Which of 8 crystals of space group C2 has an effective hole mass of 3.068 mₑ, within 0.050 mₑ? Calculations in the unnamed code with PBE+D3(BJ) answer this, one candidate after another.

We already have the band gap of each candidate from earlier calculations. The values are as follows.

| candidate | band gap (eV) |
|---|---|
| KLiH2O2 | 3.395 |
| Sb4S3O3 | 1.488 |
| Ti3Br5ClF6 | 0.636 |
| Li3Al2GaS6 | 1.983 |
| As4S3O3 | 2.076 |
| Li3AlGa2S6 | 1.662 |
| LuYCl6 | 4.623 |
| Bi4S3O3 | 0.603 |

For crystals of space group C2, earlier results link band gap and effective hole mass. When the band gap is larger, the effective hole mass is mostly larger as well. This guides the search.

1. The first crystal tried is Ti3Br5ClF6. The result is 1.204 mₑ.
2. The value is too low. We therefore choose a crystal with a larger band gap. That crystal is KLiH2O2, with 3.395 eV. It gives 3.039 mₑ.

This value is close enough to 3.068 mₑ. The search is complete after two runs.